## Search over biaxial strain in the (001) plane for the band gap of Y2Si2O7 (C2/m)

For Y2Si2O7 (C2/m), the biaxial strain in the (001) plane giving a band gap of 5.003 eV, within 0.030 eV, was sought. The runs used PBEsol in Quantum ESPRESSO. Runs were available for -1.5, 0, +1.5 and +3 %, and only for these.

The first run, at +3 %, gave 4.463 eV. The value from the first run was too low. That run had used an extreme setting, so all remaining settings lay on one side of it, and +1.5 % came next, giving 4.690 eV. A linear estimate from the last two runs put the target at about −0.6 %. The run was made at 0 %, the closest setting available, and gave 4.847 eV. From the last two runs, a linear estimate placed the target near −1.5 %. Since −1.5 % was the closest available setting, it was used, giving 4.986 eV. This lay close enough to 5.003 eV, and the search was ended after four runs.